We need the strain along [1-100] under uniaxial stress that brings the volume per atom of ZrRuMo4N6 (P3m1) to 10.426 Å³, within 0.009 Å³. Runs are made with PBE in VASP. The run grid is fixed at -2, -1, 0, +1 and +2 %. Points between these settings cannot be run.

At -1 %, the first calculation gives 10.376 Å³. It is known that stretching a crystal usually gives it more volume. The value is too low, so 0 % is the next setting. It gives 10.423 Å³. The result is close enough to 10.426 Å³. The search ends here, after two runs.